Question: what biaxial strain in the (100) plane gives MgZnH4O4 (P2/m) an in-plane stress of -2.474 GPa, within 0.500 GPa? The runs below use PBE+D3(BJ) as implemented in VASP. The settings I can compute are limited to -2.4, -1.2, +1.2 and +2.4 %.

I start at +1.2 % and obtain 2.346 GPa. Result so far: too high. It is known that more stretching needs more tensile stress, which points to -2.4 %. That run gives -5.338 GPa. A straight line through the last two runs reaches the target at about -1.1 %. The nearest available setting is -1.2 %, which gives -2.564 GPa. The value is close enough to -2.474 GPa, so I end the search after three runs.